Adjusting strain along [1-100] under uniaxial stress to reach a target volume per atom for NaCoO2 (R-3m)

This search looks for the strain along [1-100] under uniaxial stress at which the volume per atom of NaCoO2 (R-3m) equals 9.47 Å³ within 0.01 Å³. Each run is a WC calculation in SIESTA. In this workflow I am limited to the settings 0, +1, +2 and +3 %.

At +1 %, the first calculation yields 9.42 Å³. At this point the result was too low. It is known that stretching a crystal usually gives it more volume, so the next run used +3 % and gave 9.52 Å³. The straight line through the last two results crosses the target at about +2.0 %. At the nearest setting, +2 %, I get 9.47 Å³. That is within the tolerance, so the search stops here.

For reference, here are all the runs from this workflow in the order in which they were carried out.

```
strain (%)  volume per atom (Å³)
1                           9.42
3                           9.52
2                           9.47
```